Exercise: at which biaxial strain in the (001) plane does the effective hole mass of HfO2 (P2_1/c) reach 2.61 mₑ, within 0.02 mₑ? We answer this with calculations using PBE in VASP 6.6.1. The allowed settings are -1, 0, +1 and +2 %. We cannot run a calculation at any other setting.

First, a run at 0 %. This gives 2.42 mₑ.
This is too low. One run does not show which way to go. So a second run is made at +1 %. It gives 2.32 mₑ.
A linear estimate from the last two runs gives about −1.9 %. The nearest available setting is −1 %. There we get 2.60 mₑ.
This meets the target of 2.61 mₑ within the tolerance. The search took three runs.